Search among crystals that contain oxygen for a given maximum zone-centre phonon frequency without LO shift

We seek, among 10 crystals that contain oxygen, one whose maximum zone-centre phonon frequency without LO shift is 605 cm⁻¹ within 10 cm⁻¹, calculating the maximum zone-centre phonon frequency without LO shift of one candidate at a time with SevenNet-l3i5 in SevenNet. Mean nearest-neighbour distance of the candidates, from earlier calculations:

```json
[
  {"candidate": "AlFe3O6 (R3)", "mean nearest-neighbour distance (Å)": 1.948},
  {"candidate": "CaZnSn2O6 (R3)", "mean nearest-neighbour distance (Å)": 2.089},
  {"candidate": "Ti2SnO6 (C222)", "mean nearest-neighbour distance (Å)": 1.831},
  {"candidate": "KNaNb2O6 (R3)", "mean nearest-neighbour distance (Å)": 2.064},
  {"candidate": "CeNO4 (I4_1/amd)", "mean nearest-neighbour distance (Å)": 1.587},
  {"candidate": "Mg2ScTaO6 (P4/mmm)", "mean nearest-neighbour distance (Å)": 2.083},
  {"candidate": "Sr2NbPO6 (P4/mmm)", "mean nearest-neighbour distance (Å)": 2.085},
  {"candidate": "Sc2CdO4 (I-4)", "mean nearest-neighbour distance (Å)": 2.033},
  {"candidate": "HfTi3O8 (C2/m)", "mean nearest-neighbour distance (Å)": 1.978},
  {"candidate": "NaZnCO3F (P-6m2)", "mean nearest-neighbour distance (Å)": 1.658}
]
```

The choice is guided by earlier results for crystals that contain oxygen, in which those with a larger mean nearest-neighbour distance mostly have a lower maximum zone-centre phonon frequency without LO shift. The first candidate is HfTi3O8. Its maximum zone-centre phonon frequency without LO shift: 763 cm⁻¹. Since the last result is too high, the next candidate has a larger mean nearest-neighbour distance: CaZnSn2O6, at 2.089 Å, giving 595 cm⁻¹. The result matches the target 605 cm⁻¹, so this is the crystal looked for. The search stops after two runs.